**Searching among crystals of two elements for a given minimum direct gap**

Using PBEsol+D4 in the unnamed plane-wave code, we calculate the minimum direct gap of 9 crystals of two elements one at a time until one reaches 0.5 eV, within 0.1 eV.

Each candidate has already had its mean nearest-neighbour distance calculated, and these earlier results are summarised below.

<table>
<tr><th>candidate</th><th>mean nearest-neighbour distance (Å)</th></tr>
<tr><td>MgSe (NiAs type)</td><td>2.710</td></tr>
<tr><td>MgSe (rock salt)</td><td>2.706</td></tr>
<tr><td>AlAs (zinc blende)</td><td>2.443</td></tr>
<tr><td>AlSb (wurtzite)</td><td>2.646</td></tr>
<tr><td>SrC2 (I4/mmm)</td><td>1.750</td></tr>
<tr><td>Na3Sb (P6_3/mmc)</td><td>3.090</td></tr>
<tr><td>Na3As (P6_3/mmc)</td><td>2.925</td></tr>
<tr><td>MgSe (wurtzite)</td><td>2.555</td></tr>
<tr><td>CaO (rock salt)</td><td>2.375</td></tr>
</table>

To decide which candidate to try, we rely on earlier results for crystals of two elements, in which those with a larger mean nearest-neighbour distance mostly have a smaller minimum direct gap. Beginning with AlAs, we find a minimum direct gap of 2.0 eV. Since the result is above the target, we turn to a crystal with a larger mean nearest-neighbour distance, namely Na3Sb (3.090 Å). It gives 0.5 eV. The search is thus finished after two runs, since this crystal is the one we set out to find.